My aim was to find a crystal among 11 crystals of space group Amm2 with a formation energy of -0.385 eV/atom, allowing a deviation of 0.090 eV/atom. Each candidate was calculated separately with PBEsol in Quantum ESPRESSO.

For each candidate, the mean nearest-neighbour distance is known from earlier calculations, as shown in the following table.

<table>
<tr><th>candidate</th><th>mean nearest-neighbour distance (Å)</th></tr>
<tr><td>KScSn2O6</td><td>2.0931</td></tr>
<tr><td>ZnCdSn4O10</td><td>2.0337</td></tr>
<tr><td>SnH5CI3N2</td><td>1.7002</td></tr>
<tr><td>SrCa3Zn2P4</td><td>2.4592</td></tr>
<tr><td>MnFePd3Pt3</td><td>2.7073</td></tr>
<tr><td>Ta2Mo2Si5Ge3</td><td>2.6500</td></tr>
<tr><td>ZrHf2Pb3O9</td><td>2.0975</td></tr>
<tr><td>VW2CN2</td><td>2.1313</td></tr>
<tr><td>NaTaS3</td><td>2.4247</td></tr>
<tr><td>Hf3Ti5N4</td><td>2.0990</td></tr>
<tr><td>ZrHfSi2O8</td><td>1.8600</td></tr>
</table>

Since earlier results for crystals of space group Amm2 show that a larger mean nearest-neighbour distance mostly means a higher formation energy, I used the mean nearest-neighbour distance to decide where to look next. The search started with ZnCdSn4O10, whose formation energy turned out to be -1.562 eV/atom. Since the result was below the target, I moved to a larger mean nearest-neighbour distance and tried SrCa3Zn2P4 (2.4592 Å), which gave -0.829 eV/atom. To bring the result up, I went to Ta2Mo2Si5Ge3, which has a larger mean nearest-neighbour distance (2.6500 Å). Its result was -0.406 eV/atom. So this is the crystal I was searching for, and I stopped at this point.